Calculations with MACE-MPA-0 in MACE 0.3.16 are used, one candidate at a time, to find which of 11 lead-doped crystals has a substitution energy of 6.22 eV to within 0.20 eV. The table below lists the change in volume per atom of each candidate, taken from earlier calculations.

```
candidate      crystal structure                      defect  change in volume (%)
Al5Mo                     P6_322  Pb-doped, cell of 36 atoms                 1.967
AlGa2In3As3P3                 Cm  Pb-doped, cell of 48 atoms                 1.734
LiTlPd2                   I4/mmm  Pb-doped, cell of 32 atoms                 0.238
GaInSb2                      R3m  Pb-doped, cell of 32 atoms                 0.862
Zr3CN2                     P-3m1  Pb-doped, cell of 24 atoms                 2.635
Mg2AgPd                   P4/mmm  Pb-doped, cell of 32 atoms                 2.224
InAgSe2                     R-3m  Pb-doped, cell of 28 atoms                 1.272
AlIn4Sb5                      Cm  Pb-doped, cell of 30 atoms                 0.948
Zr2HfTiN4                   P2/m  Pb-doped, cell of 32 atoms                 2.237
TiAs                    P6_3/mmc  Pb-doped, cell of 32 atoms                 1.183
Al4GaSb4P                    R3m  Pb-doped, cell of 40 atoms                 2.278
```

For lead-doped crystals, earlier results indicate that a larger change in volume per atom usually comes with a higher substitution energy. The search uses this as a guide. For Pb-doped AlIn4Sb5, the first candidate, the substitution energy comes out as 0.64 eV. The result is too low, so the next candidate should have a larger change in volume per atom: Pb-doped Zr3CN2, at 2.635 %, which gives 6.14 eV. The tolerance is satisfied, which identifies this crystal as the one the search was looking for.